**Finding the pressure that gives ZrSi2PbO8 (Pmmm) the wanted minimum direct gap**

I want to find the pressure at which the minimum direct gap of ZrSi2PbO8 (Pmmm) reaches 0.36 eV, within 0.02 eV, using PBE calculations in Quantum ESPRESSO. The settings open to me are 0, 2.5, 5, 7.5 and 10 GPa, and nothing else.

At 0 GPa the result is 0.28 eV. My starting point was already at the end of the range, and the result there was too low. That leaves only one direction to go, so the next run was 5 GPa, which gave 0.46 eV. A straight line through the last two runs reaches the target at about 2.2 GPa. The nearest setting available is 2.5 GPa, which gives 0.37 eV. Good enough: the result is within tolerance, and I made three runs in total.